**Screening crystals that contain aluminium by minimum direct gap**

Using mBJ in VASP 6.6.1, we calculate the minimum direct gap of 11 crystals that contain aluminium one after the other until one of them comes within 0.10 eV of 0.99 eV. Structural relaxation was done beforehand with PBEsol. For every candidate we already know the mean atomic mass, as listed below.

```
candidate     structure  mean atomic mass (u)
ZnAlInO4            R3m                  38.7
AlGaIn2N4           R3m                  47.8
AlGaInAs3          P3m1                  72.7
Al2Ga2Bi2Se9       Pbam                  88.1
InAlSb2           P-4m2                  96.3
Mg2AlGa3O8         R-3m                  29.5
YScAl2N4             Pm                  30.5
Al4SbAs3            R3m                  56.8
SrAl2SnO6           R32                  35.6
Al4C3              R-3m                  20.6
GaAl3As4           P3m1                  56.3
```

In crystals that contain aluminium, as earlier results show, the minimum direct gap mostly decreases as the mean atomic mass becomes higher. This served as our guide in the search.

The first candidate is SrAl2SnO6, and its minimum direct gap comes out as 2.08 eV. Too high, so we move to a higher mean atomic mass. The candidate GaAl3As4 has 56.3 u and gives 1.89 eV. Since the value is too high, the next choice is AlGaInAs3, with a higher mean atomic mass of 72.7 u. Its result is 1.05 eV. This crystal therefore meets the requirement, which completes the search after three runs.